## Finding the biaxial strain in the (0001) plane that gives MgSiN2 (P3m1) a target maximum zone-centre phonon frequency without LO shift

Using PBE in VASP, we looked for the biaxial strain in the (0001) plane at which the maximum zone-centre phonon frequency without LO shift of MgSiN2 (P3m1) equals 1009.6 cm⁻¹ to within 0.8 cm⁻¹. The calculations can only be carried out at 0, +0.5, +1 and +1.5 %, so the answer has to come from among these settings.

The search begins at 0 %, where the value is 1024.5 cm⁻¹.

The first run used the setting at the very end of the range, and its result came out too high. That leaves only the settings on one side of it, so the next run used +1 %, which gave 1014.2 cm⁻¹.

A linear estimate based on the last two runs suggests about +1.45 %, so the next run is at +1.5 %, which comes out at 1009.3 cm⁻¹.

The result is within the tolerance, which completes the search after three runs.